## Screening crystals of four elements for a set value of band gap

The search concerns 14 crystals of four elements. The aim is to find one with a band gap of 0.48 eV ± 0.10 eV, calculating the candidates one at a time with HSE06 in VASP. All structures had been relaxed with r2SCAN before these calculations.

The candidates and their known mean atomic masses are listed here.

```
candidate,structure,mean atomic mass (u)
Al4GaInN6,Cm,31.38
LaSc6InN8,C2/m,39.72
Al5BP2N4,P3m1,21.97
TaNbAsP,Pm,94.94
MgWPb2O6,Fm-3m,71.85
Bi2Sb2Te3Se3,Pm,128.12
ScNb2GaO8,C222,35.71
Sc2AlIn2N5,R-3m,41.66
CaLaScO4,I4mm,41.13
BeHgSn2As4,I-4,93.34
BaHg2AsP,P4mm,128.88
CdCu2SnTe4,Ama2,108.58
MgCd3Te2Se2,P3m1,96.83
AlIn3SbP3,Pmm2,73.27
```

Earlier results for crystals of four elements show that those with a higher mean atomic mass mostly have a smaller band gap. This guides the choice.

The first candidate is AlIn3SbP3. Its band gap comes out as 1.02 eV. The value lies above the target. Next comes BeHgSn2As4, which has a higher mean atomic mass, namely 93.34 u, and gives 0.45 eV. The search is complete. This crystal is the one that was looked for.